## Adjusting the share of W replaced by Au to set the lattice parameter a of W (bcc)

This section describes a search: at which share of W replaced by Au does the lattice parameter a of W (bcc) come to 3.197 Å, within 0.005 Å? The calculations were done with r2SCAN, using VASP 6.6.1. For this question the available settings are 0, 25, 50, 75 and 100 %. Intermediate values cannot be run.

A first run at 100 % yields 3.280 Å.

Because the first run already sat at the end of the range and came out too high, every remaining setting lies on one side of it. We therefore continued with 75 % and obtained 3.237 Å.

From the last two runs, a linear estimate gives about 52 %. At 50 %, the nearest available setting, the result is 3.214 Å.

A straight line through the last two runs reaches the target at about 32 %. The nearest available setting is 25 %, which gives 3.198 Å.

Since this is within the tolerance, we stop here.